Tuning the mean nearest-neighbour distance of LiAuSb (half-Heusler) through the strain along [110] under uniaxial stress

The question for LiAuSb (half-Heusler) is this: at which strain along [110] under uniaxial stress does its mean nearest-neighbour distance come to 2.7602 Å, within 0.0004 Å? Calculations with PET-MAD-S 1.6 in UPET will tell us. Here the choice is limited: a run can be performed at -1.5, 0, +1.5 and +3 %, and at no other setting.

We begin at 0 %, where the calculation yields 2.7592 Å.

To correct a value that is too low, we use the fact that stretching a crystal usually moves its atoms apart. It points to +3 % as the next setting, for which we find 2.7620 Å.

By a linear estimate from the last two runs, the target should lie at about +1.1 %. The run at +1.5 %, the nearest setting available, gives 2.7601 Å.

That falls within the tolerance, so no further runs are needed, and the search is complete after three runs.